The task is to identify, from 11 crystals of three elements, a crystal whose minimum direct gap equals 5.558 eV within 0.200 eV. I proceed candidate by candidate, calculating the minimum direct gap with GLLB-SC in GPAW. The atomic positions and cell shapes are those obtained by an earlier relaxation with PBEsol. The table below gives the mean atomic mass of every candidate, which was known before the search began.

```
candidate         mean atomic mass (u)
Rb4HCl3 (P4/mmm)                 56.15
Al2InP3 (Imm2)                   43.62
Sc2Si2O7 (C2/m)                  23.46
ScGaO3 (C2/m)                    32.54
Al7InN8 (Cm)                     25.98
MgZn7O8 (P3m1)                   38.12
Cu2AuI3 (P3m1)                  117.46
ZnSO4 (F-43m)                    26.91
NaSrAs (P-62m)                   61.84
YNbO4 (P2_1)                     40.97
SnSiO4 (P2)                      35.13
```

Among crystals of three elements, a higher mean atomic mass has mostly gone together with a smaller minimum direct gap in earlier results, and I let this guide my choice.

1. For Al2InP3, the first candidate, I obtain 2.797 eV.
2. The result is below the target. Moving to a lower mean atomic mass, I took Sc2Si2O7, at 23.46 u, which gives 8.134 eV.
3. From the last two results, a linear estimate gives a mean atomic mass of about 33.19 u for the target. The candidate left with the closest mean atomic mass is ScGaO3 (32.54 u), and it gives 6.326 eV.
4. A linear estimate from the last two results places the target near a mean atomic mass of 36.40 u. The closest remaining candidate is SnSiO4 (35.13 u), which gives 5.600 eV.

This is the crystal I was looking for, so the search ends here, after four runs.